**Identifying a crystal with a prescribed ionisation energy among single layers**

We searched among 12 single layers for one with an ionisation energy of 6.034 eV, within 0.100 eV, calculating the ionisation energy with HSE06 in the unnamed code for one candidate at a time. Prior to these calculations, the crystal structures were relaxed with PBEsol.

The candidates and their band gap, taken from earlier calculations, are summarised in the following table.

```
candidate,band gap (eV)
PdPtCl4,2.755
SnS2,2.459
AlInSe2,2.321
ZrSe2,1.026
P2Te2Se,0.966
CrBrO,3.011
Li3Ga2InS6,3.567
SnO2,4.414
MnPO3,4.421
SnSe2,1.437
Ga3Te2Se,2.325
MgNiCl4,4.418
```

For single layers, a larger band gap has mostly been found alongside a higher ionisation energy in earlier results, which informed the order in which candidates were examined.

1. For the first candidate, SnS2, we obtain an ionisation energy of 7.373 eV.
2. As the value lies above the target, the search continued with SnSe2, which has a smaller band gap of 1.437 eV and gives 6.482 eV.
3. The value exceeds the target, and we therefore selected ZrSe2, whose band gap of 1.026 eV is smaller. Its calculation gives 6.042 eV.

This crystal is therefore the one sought, and the search ended after three runs.